PBEsol calculations in VASP are used to find the strain along [001] under uniaxial stress at which the birefringence of MgSe (rock salt) equals 0.029 to within 0.001. Runs are available at 0, +1.2, +2.4 and +3.6 % and at no other settings.

We begin at 0 % and obtain 0.000. With the starting setting at the edge of what is available and its result below the target, the search can only proceed in one direction. It moves to +1.2 %, where the calculation returns 0.010. Drawing a straight line through the last two points puts the target near +3.5 %. We run the closest available setting, +3.6 %, and obtain 0.029. That is within the tolerance, and the search stops here, after three runs in total.